The question was at which pressure InI (Cmcm) would have a heat capacity at 300 K of 26.33 J/(K·mol of atoms), to within 0.10 J/(K·mol of atoms). Calculations with PBEsol in VASP were used to answer it. For this question, the available settings were 0, 1, 2, 3 and 4 GPa, and each run used one of these values.

At 1 GPa, the first calculation gave 26.06 J/(K·mol of atoms). The value was below the target. Since one run could not show the direction, a second run was made at 2 GPa, which gave 25.77 J/(K·mol of atoms).

A linear estimate based on the last two runs gave about 0.1 GPa. The run at the nearest available setting, 0 GPa, gave 26.67 J/(K·mol of atoms). In the end no available setting worked. The target, 26.33 J/(K·mol of atoms), was between the values from 0 GPa and 1 GPa, and both missed the tolerance. The best of these was 1 GPa at 26.06 J/(K·mol of atoms). A linear fit between the two results suggested about 0.6 GPa.